Finding the biaxial strain in the (110) plane at which ZnO (zinc blende) reaches a target volume per atom

The task is to tune the biaxial strain in the (110) plane for ZnO (zinc blende) until its volume per atom is 11.320 Å³, give or take 0.030 Å³. Each run is a WC calculation in GPAW. The available settings are -4.5, -3, -1.5 and 0 %. No other values can be run.

We start at 0 %. The result is 11.756 Å³. We try −1.5 % next, because the value is too high and stretching a crystal usually gives it more volume. The run gives 11.586 Å³. The linear estimate from the last two runs is about −3.8 %. We take −4.5 %, the closest available setting. The result is 11.245 Å³. The runs at −4.5 % and −1.5 % lie on opposite sides of the target. A setting between them, −3 %, gives 11.417 Å³. No setting meets the target. −4.5 % and −3 % are neighbours, and 11.320 Å³ lies between their results. Neither result is within the tolerance. The closest is −4.5 %, with 11.245 Å³. A straight line between the two results reaches 11.320 Å³ at about −3.8 %.

All runs so far are collected in the table below, in order.

```
strain (%)  volume per atom (Å³)
0                         11.756
−1.5                      11.586
−4.5                      11.245
−3                        11.417
```